**Tuning the change in volume per atom of CdTe (zinc blende) by pressure**

The target is a change in volume per atom of -4.5 % for CdTe (zinc blende), with a tolerance of 0.3 %. The setting varied is the pressure. Each run uses AM05 in SIESTA. Runs were possible only at the settings 1, 2, 3 and 4 GPa.

A first calculation at 1 GPa returns -2.4 %.

Since the first setting lies at one end of the range, a result that is too high leaves only one side open. The search moves to 2 GPa. This run gives -4.5 %.

The result falls within the tolerance. In total, the search took two runs.